Choosing the biaxial strain in the (001) plane that gives PtGe (Pnma) a wanted mean nearest-neighbour distance

The question here is at which biaxial strain in the (001) plane the mean nearest-neighbour distance of PtGe (Pnma) reaches 2.4721 Å, within 0.0008 Å, and we answer it with LDA calculations in GPAW 26.7.0. What we have to work with is a fixed set of settings, namely 0, +0.75, +1.5 and +2.25 %.

Our opening run at 0 % yields 2.4672 Å. What we have so far is too low. Physics helps here: stretching a crystal usually moves its atoms apart. Following that, the next setting is +0.75 %, and it gives 2.4707 Å.

Right direction, not enough distance, so we push on to +2.25 %, which gives 2.4774 Å. The results at +0.75 % and +2.25 % bracket the target. Running at +1.5 %, between the two, gives 2.4745 Å. No available setting reaches the target. Between +0.75 % and +1.5 %, which are neighbours, the results straddle 2.4721 Å without either landing within the tolerance. The closer result belongs to +0.75 %, at 2.4707 Å, and if we draw a straight line between the two points, the target falls at about +1.03 %.